**Finding the strain along [1-100] under uniaxial stress that gives WMo3Te6Se2 (P3m1) a chosen transverse strain**

Using rev-vdW-DF2 in VASP, we look for the strain along [1-100] under uniaxial stress that brings the transverse strain of WMo3Te6Se2 (P3m1) to −0.605 %, within 0.060 %. The runs are restricted to -3, -1.5, +1.5 and +3 %. No other settings can be used.

Starting at −1.5 %, the result is 0.310 %.

As a crystal that is stretched in one direction usually shrinks across it, and the result so far is too high, +1.5 % is tried next. It yields −0.300 %.

Drawing a straight line through the last two results puts the target at roughly +3.0 %. We therefore run at +3 %, the closest setting available, and get −0.592 %.

This meets the target of −0.605 % within the tolerance, so no further runs are needed.